Search among crystals of space group P-43m for a given volume per atom

Out of 10 crystals of space group P-43m, I want one whose volume per atom comes to 11.68 Å³ within 0.70 Å³. The calculations use LDA in VASP, and I do them for one candidate at a time.

The mean atomic mass is already known for every candidate and is listed below.

```
candidate  mean atomic mass (u)
In4As3P                    89.4
ZnCd3Te4                  114.1
SiSn3C4                    54.0
Cd4TeSe3                  101.8
ZnCd3S4                    66.4
In4BiSb3                  129.2
Ge5Sn3                     89.9
ZnCd3Se4                   89.8
Cd4TeS3                    84.2
Al3SbN4                    32.3
```

I picked the candidate using earlier results for crystals of space group P-43m, where the volume per atom is mostly larger when the mean atomic mass is higher.

1. Starting with In4BiSb3, I obtain a volume per atom of 34.49 Å³.
2. Since the result is above the target, I picked a crystal with a lower mean atomic mass: Al3SbN4, at 32.3 u. It gives 12.01 Å³.

This is the crystal I was looking for, so the search ends here.